The search is for one of 11 crystals that contain rhodium with a maximum atomic spin moment of 2.54 μB, give or take 0.20 μB. Each candidate is calculated in turn with PBE+U in VASP 6.6.1.

The table below collects the volume per atom of each candidate, taken from earlier calculations.

| candidate | structure | volume per atom (Å³) |
|---|---|---|
| VCoRhO4 | Imma | 11.20 |
| Mn3Rh2O8 | Cmce | 11.51 |
| FeRhF5 | C2/c | 13.79 |
| LiCoRhF6 | P4_2nm | 11.64 |
| Gd4Rh9Si5 | R-3m | 16.77 |
| EuRhGe | P2_13 | 23.87 |
| GdPd2Rh3 | P6_322 | 16.38 |
| Gd2Rh9B6 | P6/mmm | 13.76 |
| CaCrRhO4 | P2_12_12_1 | 13.24 |
| Ba3MnRhO6 | C2/c | 15.61 |
| EuRh2Sn4 | Cmcm | 22.88 |

Previous results give us a rule of thumb for crystals that contain rhodium. When their volume per atom is larger, their maximum atomic spin moment is mostly larger too, and this guides the choice. We start with Ba3MnRhO6, which comes out at 3.98 μB. The result is above the target, so we turn to a crystal with a smaller volume per atom, namely LiCoRhF6 (11.64 Å³), which gives 2.79 μB. The value lies above the target. A crystal with a smaller volume per atom should help, so VCoRhO4 (11.20 Å³) is next, giving 2.66 μB. This crystal fits the target of 2.54 μB, and the search ends here.